### A screen of crystals of three elements for a target band gap

The question is which of 12 crystals of three elements has a band gap of 5.83 eV, within 0.20 eV. The band gap is calculated for one candidate at a time with HSE06@PBE in GPAW 26.7.0. Relaxation of the structures was done separately, with PBEsol.

Already known for all candidates is the mean atomic mass. It appears in the table.

```
candidate,structure,mean atomic mass (u)
SrHfSe3,P4mm,101
AlGa5N6,Pm,38
Y2Se2S,P-6m2,74
SrMg2F6,P-3m1,28
Rb2SnBr6,Fm-3m,85
Bi2SO2,P-3m1,96
Sn2PbO3,P2_1/m,82
ZnPb2Se3,P3m1,119
Ca5Br8Cl2,P4/n,61
AlGaO3,R3,29
CaMgS2,Fd-3m,32
W3MoO12,Pmm2,52
```

This search draws on earlier results for crystals of three elements. In those, the band gap was mostly smaller when the mean atomic mass was higher. The next candidate is chosen accordingly.

The search starts with Y2Se2S. The result is 1.82 eV.

The value is too low. The search moves to a lower mean atomic mass. For SrMg2F6, with 28 u, the result is 8.21 eV.

The value is too high. The search moves to a higher mean atomic mass. For W3MoO12, with 52 u, the result is 2.00 eV.

If the last two results are joined by a straight line, the target corresponds to a mean atomic mass of roughly 37 u. Among those not yet calculated, AlGa5N6 (38 u) is nearest, and the result is 3.38 eV.

The target is higher. Hence AlGaO3 is tried, whose mean atomic mass is lower at 29 u. Its value is 5.78 eV.

This crystal is the one that was looked for.